We looked for a crystal with a minimum direct gap of 0.844 eV, within 0.050 eV, among 11 crystals of space group R3m. Each candidate was calculated in turn with PBE in GPAW.

Previous calculations supplied the mean nearest-neighbour distance of all candidates, which are set out in the following table.

```
candidate    mean nearest-neighbour distance (Å)
CuAgBr2                                     2.54
SrHfCO                                      2.37
HfSi4C5                                     1.91
Cs2GaTlI3F3                                 2.79
BaCO3                                       1.59
MgPbSe2                                     2.69
Tl3AsSe3                                    2.75
MgZnSe2                                     2.51
SnPbSeS                                     2.96
HfSeS                                       2.60
GeSnTe2                                     2.97
```

Among crystals of space group R3m, a larger mean nearest-neighbour distance had mostly gone with a smaller minimum direct gap in earlier results. The choice of candidates followed this trend.

Starting with BaCO3, the calculation gave 4.568 eV.

As the value was above the target, SnPbSeS was calculated next, having a larger mean nearest-neighbour distance, 2.96 Å. It gave 0.149 eV.

By a linear estimate through the last two results, the target lay at a mean nearest-neighbour distance of about 2.74 Å. Of those not yet calculated, Tl3AsSe3, at 2.75 Å, came closest. It gave 0.851 eV.

It was thus the crystal that had been looked for, with a result matching the target of 0.844 eV.